## A crystal with a set Debye temperature, sought among crystals of space group Pmm2

The 11 candidates are crystals of space group Pmm2, and the aim is a Debye temperature of 362.05 K within 10.00 K. Calculations use LDA in VASP, one candidate per run.

The candidates and their volume per atom, taken from earlier calculations:

<table>
<tr><th>candidate</th><th>volume per atom (Å³)</th></tr>
<tr><td>Cd4Te2SeS</td><td>29.220</td></tr>
<tr><td>Zn2PdRu</td><td>13.362</td></tr>
<tr><td>MgZn2CdO4</td><td>12.370</td></tr>
<tr><td>HfMoSi2</td><td>15.507</td></tr>
<tr><td>SrZr2PbO6</td><td>13.984</td></tr>
<tr><td>Al6Sb2As3P</td><td>24.027</td></tr>
<tr><td>WMoN2</td><td>9.887</td></tr>
<tr><td>BaSrZrTiO6</td><td>13.109</td></tr>
<tr><td>Cd4Te3S</td><td>30.603</td></tr>
<tr><td>Al4AsP3</td><td>20.710</td></tr>
<tr><td>AlGaIn2Sb3As</td><td>29.357</td></tr>
</table>

Earlier results for crystals of space group Pmm2 show that those with a larger volume per atom mostly have a lower Debye temperature. This was used to guide the choice.

The first candidate is Cd4Te3S, with a Debye temperature of 175.19 K. The value lies below the target. A smaller volume per atom is therefore sought, and Al6Sb2As3P, at 24.027 Å³, gives 356.75 K. This crystal meets the target. The search was completed in two runs.